A series of r2SCAN+D3(BJ) calculations with GPAW was used to identify the biaxial strain in the (0001) plane at which the effective hole mass of Mo4Se7S (P3m1) comes to 1.42 mₑ, within 0.02 mₑ. Calculations are available only at the following settings: -2, -1, 0, +1 and +2 %.

At 0 %, the calculation gives 1.12 mₑ. As the result lies below the target and a single run does not indicate which way to proceed, we tried +1 %, which gives 1.02 mₑ.

Drawing a straight line through the two most recent runs gives an estimate of about −3.0 %. The nearest setting available is −2 %, which yields 1.43 mₑ. The result is within the tolerance, so no further runs were required.

The table below summarizes all runs described above, in chronological order.

| strain (%) | hole mass (mₑ) |
|---|---|
| 0 | 1.12 |
| 1 | 1.02 |
| −2 | 1.43 |